## Finding a crystal with a target shear modulus among crystals that contain gallium

The aim is to find, among 15 crystals that contain gallium, a crystal whose shear modulus is 52 GPa to within 2 GPa. The shear modulus was computed with PBEsol in the unnamed plane-wave code, one candidate at a time. For each candidate, the formation energy is already known from earlier calculations, as listed below.

| candidate | structure | formation energy (eV/atom) |
|---|---|---|
| Ga6Sb3As2P | Pm | −0.19 |
| AlGa4As5 | R3m | −0.34 |
| Ga5AsP4 | I-4 | −0.39 |
| AlGaAsP | Pm | −0.43 |
| GaInSb2 | R-3m | 0.02 |
| GaIn5As6 | P31m | −0.20 |
| Cr4AlGa | P4/nmm | −0.09 |
| GaInAsP | Pmm2 | −0.26 |
| AlGaIn4As4P2 | P1 | −0.26 |
| GaBP2 | Cm | −0.30 |
| Ti6Al5Ga | C2/m | −0.43 |
| AlGa3Bi3P | Pmm2 | 0.00 |
| AlGa4Co5 | P4/mmm | −0.39 |
| Ga6P5N | Cm | −0.22 |
| Ga2SbAsN2 | P3m1 | 0.20 |

Among crystals that contain gallium, a higher formation energy mostly goes with a lower shear modulus, according to earlier results. This guides which candidate to try next.

We started with GaInAsP, which gives 36 GPa.

The result falls short of the target, which points to a crystal with a lower formation energy. For Ga5AsP4, with −0.39 eV/atom, the value is 51 GPa.

With this result, the crystal is identified after two runs.